### Density across crystals of two elements

The aim is a density of 3.382 g/cm³, within 0.500 g/cm³, among 10 crystals of two elements. Each candidate gets its own EAM calculation in LAMMPS. Below, each candidate with its mean atomic mass, which is known beforehand.

```
candidate   structure  mean atomic mass (u)
PdPt             Imma                150.75
Al6Cu            C2/m                 32.21
ZrAg5          P4/mmm                105.10
TiAl5           P-3m1                 30.46
AlAg           P4/mmm                 67.43
AlCu3          P2_1/m                 54.41
Fe4Co            R-3m                 56.46
Au3Pd           Fm-3m                174.33
NiAg3      Cu3Au type                 95.58
AlFe3           Fm-3m                 48.63
```

Among crystals of two elements, a higher mean atomic mass has mostly gone with a higher density in earlier results, so the choice is made with that in mind.

1. A first calculation on Fe4Co returns 8.093 g/cm³.
2. Too high. Next is TiAl5, which has a lower mean atomic mass (30.46 u), giving 2.935 g/cm³.

Found it. This crystal meets the tolerance after two runs.